The question for SnSiO4 (Cmmm) is at which biaxial strain in the (001) plane its minimum direct gap reaches 1.775 eV, within 0.020 eV. We answer it with PBEsol calculations in VASP 6.6.1. The calculations can only be run at the following settings: 0, +1, +2 and +3 %.

The first run, at 0 %, gives 2.071 eV.

Since the first run, made at the end of the range, gave a value that was too high, every setting that could lower it lies on the same side. We take +1 % next and find 1.914 eV.

Drawing a straight line through the last two results, we expect the target near +1.9 %. We run the closest available setting, +2 %, and obtain 1.767 eV.

Since this lies within the tolerance, no further runs are needed. In total the search took three runs.